Screening crystals that contain vanadium for a wanted formation energy

Goal: among 13 crystals that contain vanadium, find one with a formation energy of −0.48 eV/atom (tolerance 0.03 eV/atom). Each candidate is calculated separately in GPAW 26.7.0 at the r2SCAN level.

Listed here: mean nearest-neighbour distance for every candidate, taken from earlier calculations.

| candidate | structure | mean nearest-neighbour distance (Å) |
|---|---|---|
| VMoN2 | P-3m1 | 2.0922 |
| Ti3VSi4 | Pmmm | 2.5706 |
| Nb4V2C3 | P-3m1 | 2.1304 |
| ZrVCN | R3m | 2.1628 |
| NbV4Si3 | I4/mcm | 2.4586 |
| VMoC2 | R-3m | 2.1142 |
| TiVSi2 | Pmm2 | 2.5859 |
| TiVSi2Ge2 | C2 | 2.5386 |
| YV6Sn6 | P6/mmm | 2.8005 |
| Ta3VC4 | Pm-3m | 2.2043 |
| V2PC | P6_3/mmc | 2.1590 |
| NbV2N3 | P-6 | 1.9587 |
| V5CrSi2 | P-4m2 | 2.3928 |

Earlier results for crystals that contain vanadium show that those with a larger mean nearest-neighbour distance mostly have a higher formation energy. This guides the choice. Starting with TiVSi2, the formation energy comes out at −0.41 eV/atom. The result is above target. Next comes TiVSi2Ge2, whose mean nearest-neighbour distance is smaller at 2.5386 Å, and it gives −0.33 eV/atom. For TiVSi2Ge2 the value went the wrong way. The mean nearest-neighbour distance alone does not decide the outcome. Since the value is too high, a crystal with a smaller mean nearest-neighbour distance is chosen next. This is V5CrSi2, with 2.3928 Å, and it gives −0.46 eV/atom. That matches. Search done after three runs.